To find the share of Te replaced by Se that brings the lattice parameter b of Te (P3_121) to 4.172 Å within 0.010 Å, runs with PBE+D3(BJ) in the unnamed plane-wave code are made at several settings. Runs could be performed at 0, 16.7, 50, 83.3 and 100 % and at no other settings.

The search begins at 83.3 %, which gives 4.118 Å. The value falls short of the target, and with only one run the direction is unknown. A second run at 100 % gives 4.070 Å. Drawing a straight line through the last two results puts the target near 65 %, so the next run is at 50 %, the closest setting available. It gives 4.177 Å. That result is within the tolerance, and no further runs were needed.